We look for the pressure at which ReB2 (P6_3/mmc) has a density of 12.623 g/cm³, within 0.010 g/cm³. All runs use r2SCAN in VASP. Runs are possible only at 0, 1.5, 3 and 6 GPa.

At 1.5 GPa, the first run gives 12.676 g/cm³. So far the result is too high, and pressure raises the density. The search therefore moves to 0 GPa, giving 12.623 g/cm³. This is within tolerance of the target, so the search ends.